**Tuning the bulk modulus of PdTe2 (CdI2 type) by pressure**

To see at which pressure PdTe2 (CdI2 type) attains a bulk modulus of 69 GPa, within 1 GPa, we run a sequence of calculations with PBEsol in VASP. The calculations are limited to a fixed set of settings, namely 0, 0.5, 1 and 2 GPa, and no values in between are available.

At 0.5 GPa, the starting point, the result is 73 GPa. That is too high, and from one run we cannot tell which way to go. So we try 1 GPa as well, which gives 76 GPa.

The straight line through the two most recent results crosses the target close to -0.17 GPa. So we run at 0 GPa, the nearest setting, and get 69 GPa. With this the target of 69 GPa is reached within the tolerance, and the search ends after three runs.